Among 9 crystals that contain yttrium, we looked for an effective hole mass of 1.001 mₑ, within 0.020 mₑ. The effective hole mass was computed with r2SCAN in VASP for one candidate at a time. Earlier calculations give the band gap of every candidate. These values are listed below.

| candidate | structure | band gap (eV) |
|---|---|---|
| Y2HfO5 | Cmcm | 4.737 |
| Y2Sc3AlN6 | Cm | 0.718 |
| YScIn2N4 | Cm | 1.607 |
| YSc4GaN6 | P2/m | 0.715 |
| NaYBr2Cl2 | R3m | 4.328 |
| K2Y2S3O | Pm | 2.747 |
| NaLiY2S4 | P-1 | 2.365 |
| YScGaN3 | Imm2 | 1.357 |
| YTaNi2Sn2 | R3m | 0.418 |

We guided the choice by a trend seen in earlier results for crystals that contain yttrium. Those with a larger band gap mostly show a larger effective hole mass.

1. The first candidate is YScGaN3. Its effective hole mass is 0.499 mₑ.
2. To raise the result, we chose K2Y2S3O, whose band gap is larger (2.747 eV). This gives 0.712 mₑ.
3. A linear estimate places the target near a band gap of 4.633 eV. The closest remaining candidate is Y2HfO5, with 4.737 eV, which gives 1.682 mₑ.
4. The result exceeds the target. NaYBr2Cl2, with its smaller band gap of 4.328 eV, gives 0.997 mₑ.

Its value matches 1.001 mₑ within the tolerance, so this crystal is the one we looked for.